## Selecting one of the crystals of space group P3m1 by its minimum optical phonon frequency

This search goes through 13 crystals of space group P3m1 to find a minimum optical phonon frequency of 38 cm⁻¹ within 4 cm⁻¹. The calculations use r2SCAN in GPAW 26.7.0, one candidate at a time.

We list the mean nearest-neighbour distance of the candidates in the table below. The values are taken from earlier calculations.

| candidate | mean nearest-neighbour distance (Å) |
|---|---|
| Al3SbAs2 | 2.4931 |
| Zn3HgTe4 | 2.6654 |
| Zn2TeS | 2.4105 |
| ZnCdHgSe3 | 2.5556 |
| CdHg3TeS3 | 2.5974 |
| HgCdTe2 | 2.8380 |
| SrGaSiH | 2.1191 |
| ZnCdSe2 | 2.5028 |
| SrGaGeH | 2.1280 |
| SrGaSnH | 2.1896 |
| GaBP2 | 2.0884 |
| Zn2SeS | 2.3596 |
| MgHg2S3 | 2.5138 |

Among crystals of space group P3m1, a larger mean nearest-neighbour distance mostly goes with a lower minimum optical phonon frequency. This is known from earlier results. We use it to choose the next candidate.

Candidate 1 is HgCdTe2. Its minimum optical phonon frequency is 24 cm⁻¹. Since the value is too low, Zn3HgTe4 is taken next for its smaller mean nearest-neighbour distance of 2.6654 Å. The result is 23 cm⁻¹. Zn3HgTe4 does not follow the rule of thumb, as its result moved away from the target. Other factors besides the mean nearest-neighbour distance play a role. Since the value is too low, CdHg3TeS3 is taken next for its smaller mean nearest-neighbour distance of 2.5974 Å. The result is 11 cm⁻¹. The value for CdHg3TeS3 went the wrong way. This shows that the mean nearest-neighbour distance is not the only factor. Since the value is too low, Zn2TeS is taken next for its smaller mean nearest-neighbour distance of 2.4105 Å. The result is 53 cm⁻¹. A linear estimate gives a mean nearest-neighbour distance of about 2.4772 Å. Among the remaining candidates, Al3SbAs2 comes closest at 2.4931 Å. It gives 40 cm⁻¹. This value is within the tolerance. The search ends with this crystal, after five runs.